Task: find which of 17 crystals that contain titanium has a Drude plasma energy of 7.93 eV, within 0.20 eV. The Drude plasma energy is calculated for one candidate at a time with r2SCAN in the unnamed code.

The table lists the Fermi velocity for each candidate, taken from earlier calculations.

| candidate | structure | mean Fermi velocity (×10⁵ m/s) |
|---|---|---|
| Ti2In | I4/mmm | 2.6 |
| TiNbAl2 | I-4m2 | 3.5 |
| TiWC2 | Pmm2 | 2.8 |
| TiAg | P-3m1 | 2.3 |
| TiAl3 | I4/mmm | 5.0 |
| TiNb3 | P4/mmm | 4.0 |
| Ti3W | P4/mmm | 3.0 |
| TiWC | P3m1 | 2.3 |
| TiNbAlW | P4mm | 2.8 |
| TiN | rock salt | 7.3 |
| TiVCN | R3m | 4.3 |
| Ti2InN | R3m | 2.9 |
| Ti2GaMo | P4/mmm | 3.9 |
| TiAlCoCu | P4mm | 3.0 |
| Ti2AlC | R3m | 4.4 |
| TiTaMo2 | Heusler | 5.0 |
| Ti2AlN | R-3m | 3.5 |

The choice is guided by earlier results for crystals that contain titanium: a higher Fermi velocity there mostly comes with a higher Drude plasma energy.

Run 1: TiNbAl2, giving 3.94 eV. Since the value is too low, the next candidate is TiN, whose Fermi velocity is higher (7.3 ×10⁵ m/s). Result: 7.86 eV. The search stops here, since this crystal matches 7.93 eV.